For LaPt2B (P6_222), the volume per atom depends on the biaxial strain in the (0001) plane. Runs with PBE in VASP 6.6.1 are used to find where it equals 18.07 Å³, within 0.02 Å³. Runs are possible at 0, +1.5, +3 and +4.5 % and at no other setting.

At 0 %, the calculation yields 17.90 Å³.
At this stage the value is too low. Because stretching a crystal usually gives it more volume, the search moves to +3 %. The result is 18.19 Å³.
A straight line through the last two runs reaches the target at about +1.8 %. The nearest available setting is +1.5 %, and it gives 18.06 Å³.
The result falls within the tolerance around the target. The search is complete after three runs.

All of these runs are collected in the following table. They appear in the order in which they were carried out.

| strain (%) | volume per atom (Å³) |
|---|---|
| 0 | 17.90 |
| 3 | 18.19 |
| 1.5 | 18.06 |